Our goal is a crystal with a change in volume per atom of −1.796 %, allowing 0.200 % either way. There are 10 point defects in crystals that contain tin to choose from, and each calculation, done with PBE+D3(BJ) in VASP, covers one of them. Earlier calculations give the distance to the site's neighbours for each candidate, as listed here.

| candidate | crystal structure | defect | mean distance to neighbours (Å) |
|---|---|---|---|
| ZrSn2Se5S | P3m1 | Bi-doped, cell of 36 atoms | 2.8296 |
| Sn2SeS3 | P3m1 | 12.5% Al | 2.5282 |
| ZrSnSe2S2 | P3m1 | Nb-doped, cell of 24 atoms | 2.5554 |
| HfSnS4 | P2/m | La-doped, +1.5% biaxial strain in the (100) plane, cell of 24 atoms | 2.8209 |
| PtSnSe4 | P-3m1 | In-doped, cell of 24 atoms | 2.7370 |
| ReSnS4 | P-6m2 | I-doped, cell of 24 atoms | 2.7855 |
| PtSn2Se6 | P-3m1 | Ga-doped, cell of 36 atoms | 2.6326 |
| TiPtSnSe6 | P3m1 | Cl-doped, cell of 36 atoms | 2.7649 |
| PtSn2Se2S4 | P3m1 | 25% Sb | 2.6158 |
| Sn2TeSeS2 | P3m1 | 25% Bi, −0.75% biaxial strain in the (0001) plane | 3.0012 |

For point defects in crystals that contain tin, earlier results show the distance to the site's neighbours and the change in volume per atom mostly rising together, so a larger distance to the site's neighbours suggests a larger change in volume per atom. That guides our choice. Our first calculation is for La-doped HfSnS4, and it gives a change in volume per atom of −0.623 %. Since the result exceeds the target, the next candidate has a smaller distance to the site's neighbours. This is Cl-doped TiPtSnSe6 (2.7649 Å), which gives 0.634 %. This time the rule of thumb failed: Cl-doped TiPtSnSe6 took us further from the target. The distance to the site's neighbours alone does not decide the outcome. Since the result exceeds the target, the next candidate has a smaller distance to the site's neighbours. This is Nb-doped ZrSnSe2S2 (2.5554 Å), which gives −0.273 %. That's above the target. Next is Sn2SeS3 with 12.5% Al, whose distance to the site's neighbours is smaller at 2.5282 Å, and it gives −1.910 %. This is within the tolerance. The answer is Sn2SeS3 with 12.5% Al, with −1.910 %, found after four runs.